The target is a band gap of 3.22 eV, within 0.20 eV, among 12 crystals of two elements. Each candidate is calculated in turn with r2SCAN+D4, using the unnamed code.

The table lists the candidates with their known mean atomic masses.

<table>
<tr><th>candidate</th><th>structure</th><th>mean atomic mass (u)</th></tr>
<tr><td>V2O5</td><td>C2/c</td><td>26</td></tr>
<tr><td>AlH3</td><td>R-3c</td><td>8</td></tr>
<tr><td>PbF2</td><td>Pnma</td><td>82</td></tr>
<tr><td>Hf3Si2</td><td>P4/mbm</td><td>118</td></tr>
<tr><td>BPt2</td><td>P6_3/mmc</td><td>134</td></tr>
<tr><td>B2O3</td><td>P3_121</td><td>14</td></tr>
<tr><td>ZrCl2</td><td>R3m</td><td>54</td></tr>
<tr><td>CsCl</td><td>CsCl type</td><td>84</td></tr>
<tr><td>TaN</td><td>P-62m</td><td>97</td></tr>
<tr><td>MnBr2</td><td>Fd-3m</td><td>72</td></tr>
<tr><td>NbP</td><td>I4_1md</td><td>62</td></tr>
<tr><td>TiO2</td><td>C2/m</td><td>27</td></tr>
</table>

In earlier results for crystals of two elements, crystals whose mean atomic mass is higher mostly had a smaller band gap. The search follows this rule within the family.

1. Starting with ZrCl2 gives 1.12 eV.
2. Since the result falls short of the target, B2O3 follows, its mean atomic mass being lower at 14 u. The result is 7.39 eV.
3. The last two points, taken on a straight line, suggest a mean atomic mass of about 41 u. The best remaining match is TiO2, with 27 u, and its result is 3.22 eV.

The search ends here, since this crystal meets the target of 3.22 eV.